The question considered here is the pressure at which ZnAl2P2I2 (R3m) attains a change in volume per atom of -8.419 %, with a tolerance of 0.400 %. Calculations with rVV10, carried out in the unnamed plane-wave code, are used to answer it. Calculations are available only at 1, 2, 3 and 4 GPa.

A first calculation at 2 GPa yields -5.968 %. Since the result exceeds the target and the direction of the dependence is not yet known, a further run follows at 1 GPa. The result there is -3.258 %.

A linear estimate from the last two runs places the target at about 2.9 GPa. The run is made at 3 GPa, the nearest available setting, and gives -8.396 %. This lies within the tolerance, and no further runs are required.